# Searching crystals of space group P2/m for a given Fermi velocity

Which of 13 crystals of space group P2/m has a Fermi velocity of 2.635 ×10⁵ m/s, within 0.200 ×10⁵ m/s? We calculate the Fermi velocity with PBEsol in VASP, one candidate at a time. The following table gives, for every candidate, the volume per atom known from earlier calculations.

| candidate | volume per atom (Å³) |
|---|---|
| NbRe3 | 15.21 |
| MnFeCoNi | 10.35 |
| AlCu2Pt | 13.04 |
| GeBiTe2 | 29.50 |
| TaMo3 | 15.85 |
| ZrVMo2 | 15.99 |
| MnFeCo2 | 10.93 |
| TaW3 | 16.09 |
| Fe2NiIr | 11.80 |
| Al2CuAu | 14.91 |
| HfVMo2 | 15.87 |
| FeNiPdPt | 13.13 |
| ScVMo2 | 15.69 |

Earlier calculations on crystals of space group P2/m reveal a trend: the crystals with a larger volume per atom mostly show a higher Fermi velocity as well. The search follows this trend.

1. The search starts with ZrVMo2. Its Fermi velocity is 3.917 ×10⁵ m/s.
2. We are above the target and move to AlCu2Pt, whose volume per atom of 13.04 Å³ is smaller. This gives 6.616 ×10⁵ m/s.
3. Against the rule of thumb, the result for AlCu2Pt moves away from the target. The volume per atom is thus only part of the picture, and we go on. We are above the target and move to MnFeCoNi, whose volume per atom of 10.35 Å³ is smaller. This gives 2.359 ×10⁵ m/s.
4. The last two results, joined by a straight line, point to a volume per atom of about 10.52 Å³. Of the candidates left, MnFeCo2 (10.93 Å³) comes closest, and its calculation returns 2.316 ×10⁵ m/s.
5. Contrary to the rule of thumb, MnFeCo2 takes us further from the target. The volume per atom alone does not decide the outcome, and the search goes on. Since the result falls short of the target, the next candidate has a larger volume per atom. We take Fe2NiIr (11.80 Å³) and find 2.618 ×10⁵ m/s.

This crystal matches the target 2.635 ×10⁵ m/s and ends the search after five runs.